Finding the strain along [100] under uniaxial stress at which TaCoIrRu (Pmmm) reaches a target uniaxial stress

The aim of this part is to find the strain along [100] under uniaxial stress at which the uniaxial stress of TaCoIrRu (Pmmm) reaches -3.2 GPa, to within 0.4 GPa, using PBEsol calculations in CP2K. Only the settings -1.6, -0.8, +0.8 and +1.6 % were available for the runs.

The search begins at -1.6 %, where the result is -3.9 GPa. It is known that more stretching needs more tensile stress. As the current value was too low, this pointed towards +0.8 %, and that run returned 2.0 GPa. As the target is somewhere between the results at -1.6 % and +0.8 %, a run at -0.8 %, between the two, was made next, and the result is -2.0 GPa. Neither -1.6 % nor -0.8 % meets the tolerance, although the target of -3.2 GPa lies between their results and the two settings are neighbours. The closest result is -3.9 GPa, from -1.6 %. Drawing a straight line between both results gives about -1.31 % for the target.